### Pd (fcc): finding the thickness of a film with (110) faces for a given mean nearest-neighbour distance

We seek the thickness of a film with (110) faces at which Pd (fcc) has a mean nearest-neighbour distance of 2.6733 Å (tolerance 0.0030 Å). The mean nearest-neighbour distance is calculated with MEAM, using LAMMPS 22 Jul 2025. We may carry out runs at 4.2, 7, 9.7 and 12.5 Å and at no intermediate or additional settings.

Run 1 at 12.5 Å: 2.6901 Å.

The first run, at the outermost setting, gave a value that is too high. With that, the search can only move in one direction. Next comes 9.7 Å, with a result of 2.6746 Å.

This falls within the tolerance, which ends the search.